Calculations with PBEsol in VASP 6.6.1 were used to find the pressure at which GaCuSeS (Cc) has a volume per atom of 19.637 Å³, within 0.090 Å³. The settings at which runs are possible are limited to 0, 2, 4 and 8 GPa.

The search was started at 0 GPa, where 19.826 Å³ was obtained. So far the value is too high. The next setting, 2 GPa, was picked on the side indicated by the fact that pressure lowers the volume per atom, and it gave 19.359 Å³. Neither 0 GPa nor 2 GPa gives a result within the tolerance, although the target of 19.637 Å³ lies between their results and no available setting lies between them. The closest value, 19.826 Å³, was obtained with 0 GPa. The target would be reached at about 0.8 GPa on a straight line between the two.